Selecting from crystals that contain sulfur a crystal of given density

We seek, among 15 crystals that contain sulfur, a crystal with a density of 4.797 g/cm³ to within 0.200 g/cm³. Each candidate is calculated in turn with PBE, using VASP. What is known in advance is the mean atomic mass of each candidate, set out below.

| candidate | mean atomic mass (u) |
|---|---|
| Ag3BiS3 (R3c) | 89.8 |
| MnSnS3 (R3) | 54.0 |
| Cd3PbSe2S2 (Pm) | 95.8 |
| Zn4HgS5 (R3m) | 62.2 |
| SnBi2SeS2 (Immm) | 113.3 |
| Fe4TeS7 (R3) | 47.9 |
| Mg2Zn3S5 (R3m) | 40.5 |
| Na8SO3 (Pm-3m) | 22.0 |
| NbSn3S8 (R-3m) | 58.8 |
| CrPS2O2 (Cmmm) | 29.8 |
| CdSnSeS (P4/mmm) | 85.5 |
| GeS2 (Fdd2) | 45.6 |
| Zr2HfS3 (R32) | 76.2 |
| KInCuS3 (Imm2) | 52.3 |
| La4Te3SO4 (Cm) | 86.2 |

Previous calculations on crystals that contain sulfur indicate that the density is mostly higher where the mean atomic mass is higher. This relation, limited to crystals that contain sulfur, is used to choose the next candidate.

1. For the first candidate, Cd3PbSe2S2, the density is found to be 5.247 g/cm³.
2. To bring the result down, a crystal with a lower mean atomic mass is chosen, namely Ag3BiS3 at 89.8 u, and it yields 6.282 g/cm³.
3. That Ag3BiS3 moves the result away from the target runs against the rule of thumb and indicates that more than the mean atomic mass is involved. The search continues from here. As the last result is too high, we move to Zn4HgS5, whose mean atomic mass is lower at 62.2 u, and obtain 4.824 g/cm³.

This meets the target 4.797 g/cm³ within the tolerance, and the search among the crystals concludes after three runs.